This search runs through 12 crystals of three elements one at a time, calculating the transverse speed of sound with PET-OMAD-S in UPET, until one gives 2.7 km/s within 0.1 km/s.

The following table gives the mean atomic mass of each candidate, known before the search.

\begin{tabular}{lrr}
\hline
candidate & structure & mean atomic mass (u) \\
\hline
YHf2Nb & Pmm2 & 135 \\
ZrTiC2 & P-6m2 & 41 \\
AuSbTe2 & R3m & 143 \\
Al3BP4 & P-43m & 27 \\
RuWMo2 & Heusler & 119 \\
Au6GeSn & Pmm2 & 172 \\
Zn3CdTe4 & P-43m & 102 \\
Ge7Sn3C2 & Cm & 74 \\
Sc2SbP & P4/mmm & 61 \\
Na2CdPb & F-43m & 91 \\
Ga3SbP2 & I-4m2 & 65 \\
ScSbS2 & C2/c & 58 \\
\hline
\end{tabular}

Earlier results for crystals of three elements show that those with a higher mean atomic mass mostly have a lower transverse speed of sound. This guides the choice of candidates.

The first candidate is Ge7Sn3C2. Its transverse speed of sound comes out as 2.4 km/s. The result falls short of the target. Next comes Ga3SbP2, whose mean atomic mass is lower at 65 u. Result: 2.7 km/s. The crystal meets the criterion, so no further candidate is needed. Total: two runs.